The question here is at which biaxial strain in the (110) plane the in-plane stress of Sr2TiO4 (I4/mmm) reaches 4.85 GPa, within 0.50 GPa. It is answered with rigid-ion Morse calculations in LAMMPS. For this question the available runs cover -2, -1, +1 and +2 % only.

Starting at −2 %, the calculation gives −5.74 GPa. The value so far is too low, and since more stretching needs more tensile stress, the next setting to try is −1 %, which gives −2.74 GPa. The direction is right but the distance too short. At +2 %, further along, the value comes out at 4.73 GPa. With this the result falls inside the tolerance, so no further runs are needed.